# Finding the strain along [11-20] under uniaxial stress that gives GaInP2 (P3m1) a chosen band gap

For GaInP2 (P3m1), the band gap should reach 0.89 eV, within 0.01 eV. The strain along [11-20] under uniaxial stress needed is found with MS2 in GPAW 26.7.0. All structures had first been relaxed, using PBEsol. The choice is limited to 0, +1, +2 and +3 %, since runs are possible only there.

Starting at +2 %, the value is 0.97 eV.

Too high, but a single run gives no direction. A second run at +3 % gives 0.89 eV. This meets the target of 0.89 eV within the tolerance after two runs.